Calculations with MACE-MPA-0, performed in MACE, are used to find the share of Si replaced by Ge that brings the density of ZrHfCo4Si4 (Cmmm) to 7.6 g/cm³ within 0.1 g/cm³. Runs are possible at 0, 25, 50, 75 and 100 % only, and no other settings were considered.

A first run at 100 % gives 9.0 g/cm³. Since the value at the extreme setting used first was too high, the search was continued on the only remaining side, with 50 %. A value of 8.4 g/cm³ was obtained. Since the last step was in the right direction but insufficient, the setting is moved on to 25 %, giving 8.0 g/cm³. The change moved the result towards the target without reaching it, so the setting is advanced further to 0 %. This gives 7.6 g/cm³. At 0 %, the value of 7.6 g/cm³ meets the target of 7.6 g/cm³, after four runs in total.

In the following table, every run described above is reported in the order of execution.

| share replaced (%) | density (g/cm³) |
|---|---|
| 100 | 9.0 |
| 50 | 8.4 |
| 25 | 8.0 |
| 0 | 7.6 |